This section follows a search for the strain along [1-100] under uniaxial stress that gives GaIn3P4 (P3m1) a mean nearest-neighbour distance of 2.5082 Å, within 0.0005 Å, the mean nearest-neighbour distance being calculated with SevenNet-0 in SevenNet. At our disposal are runs at the settings -1, 0, +1 and +2 % and at no others, and it is within this set that the answer has to be found.

We begin at 0 %, where the calculation gives 2.5050 Å. It is known that stretching a crystal usually moves its atoms apart. With the current value too low, this fixes the side on which the search must continue, and the run with +1 % returned 2.5065 Å. On a linear estimate based on the last two runs the target lies at roughly +2.1 %. Of the settings available, +2 % comes closest, and there the result is 2.5082 Å. The result falls within the tolerance of the target, and the search is complete after three runs.